For SiS2 (I-42d), the thickness of a film with (110) faces is varied until the minimum direct gap comes to 2.81 eV within 0.01 eV. Runs use VASP 6.6.1 with MS2. Structure relaxation was done separately, with PBEsol. The available settings are 7.6, 9.5, 11.4 and 13.3 Å. Runs at other settings are not possible.

The search starts at 7.6 Å with a result of 2.70 eV. The first run used an end of the available range and gave a value below the target. Only settings on one side remain, so 11.4 Å is run next. It gives 2.83 eV. Since the results at 7.6 Å and 11.4 Å bracket the target, 9.5 Å is tried next and gives 2.81 eV. That is close enough to 2.81 eV, and no further runs are made.